The search is for one of 15 crystals that contain antimony with a density of 5.46 g/cm³, give or take 0.07 g/cm³. Each candidate is calculated in turn with PET-MAD-S 1.6 in UPET. Each candidate's mean atomic mass is known in advance, as the table shows:

<table>
<tr><th>candidate</th><th>structure</th><th>mean atomic mass (u)</th></tr>
<tr><td>CaZnGeSb2</td><td>P-6m2</td><td>84</td></tr>
<tr><td>Al2GaInSb4</td><td>Amm2</td><td>91</td></tr>
<tr><td>Al5GaSbAs3P2</td><td>Cm</td><td>51</td></tr>
<tr><td>In2AuSn2Sb</td><td>R3m</td><td>131</td></tr>
<tr><td>Ga3SbPN</td><td>P3m1</td><td>63</td></tr>
<tr><td>In3AgSb2Te2</td><td>P-4m2</td><td>119</td></tr>
<tr><td>In3Sb2P</td><td>I-4m2</td><td>103</td></tr>
<tr><td>In4Sb2AsP</td><td>Pm</td><td>101</td></tr>
<tr><td>Al5Sb3As2</td><td>I-4m2</td><td>65</td></tr>
<tr><td>B4Sb3P</td><td>P-43m</td><td>55</td></tr>
<tr><td>GeSb2Se4</td><td>I-4m2</td><td>90</td></tr>
<tr><td>In4SbAsP2</td><td>Pmm2</td><td>90</td></tr>
<tr><td>AlGa5Sb6</td><td>Cm</td><td>92</td></tr>
<tr><td>Ga2In4Sb3P3</td><td>C2</td><td>88</td></tr>
<tr><td>AlGa2Sb3</td><td>P3m1</td><td>89</td></tr>
</table>

Among crystals that contain antimony, a higher mean atomic mass has mostly gone together with a higher density in earlier results. That helps decide which candidate to try.

1. First up is Al5GaSbAs3P2, and its density is 3.67 g/cm³.
2. The result is below the target, so we turn to a crystal with a higher mean atomic mass, namely AlGa5Sb6 (92 u), which gives 5.28 g/cm³.
3. On a straight line through the last two results, the target falls at a mean atomic mass of about 97 u. So we try In4Sb2AsP, the closest one left at 101 u, and get 5.47 g/cm³.

That matches the target of 5.46 g/cm³, so this crystal is the one the search was after.